The goal is a Fermi velocity of 5.089 ×10⁵ m/s for MnGa (P4/mmm), with a tolerance of 0.007 ×10⁵ m/s, and the setting we vary is the biaxial strain in the (001) plane. Each run is a PBEsol calculation in Quantum ESPRESSO. Runs exist for 0, +0.5, +1 and +1.5 %. Those are the only settings we can pick from.

Starting at 0 %, the result is 5.188 ×10⁵ m/s.

So the opening run was at the edge of the range, and it gave too high a value. There is no room to go further out, which means every remaining candidate is on one side. We take +1 % next and get 5.090 ×10⁵ m/s. That meets the target of 5.089 ×10⁵ m/s within the tolerance. The search took two runs in total.